For 8 crystals of space group Fd-3m, the aim is to find one with an effective hole mass of 1.9 mₑ (tolerance 0.1 mₑ). The effective hole mass was obtained one candidate at a time, using PBE in VASP.

Values of minimum direct gap known from earlier calculations are listed below for each candidate:

| candidate | minimum direct gap (eV) |
|---|---|
| Ta2Zn2O7 | 1.893 |
| HfS2 | 0.673 |
| Zr3N4 | 0.785 |
| Ca2Ta2O7 | 2.312 |
| La2Ti2O7 | 2.808 |
| Lu2Ge2O7 | 3.406 |
| Sn2Bi2O7 | 2.916 |
| Hf3N4 | 1.095 |

Since earlier results for crystals of space group Fd-3m show that a larger effective hole mass is mostly found together with a larger minimum direct gap, the candidates were chosen accordingly.

For Hf3N4, taken as the first candidate, 0.6 mₑ is obtained. To bring the result up, Ca2Ta2O7 was tried, having a larger minimum direct gap of 2.312 eV. It gives 1.7 mₑ. A straight line through the last two results puts the target at a minimum direct gap of about 2.533 eV. Of the remaining candidates, La2Ti2O7 comes nearest (2.808 eV), and it gives 0.7 mₑ. Contrary to the rule of thumb, La2Ti2O7 moved the result away from the target. Minimum direct gap alone does not decide the outcome, and the search goes on. As the result is below the target, Lu2Ge2O7 was chosen next for its larger minimum direct gap (3.406 eV). This gives 1.9 mₑ. With the target of 1.9 mₑ matched within tolerance, the search ends at this crystal after four runs.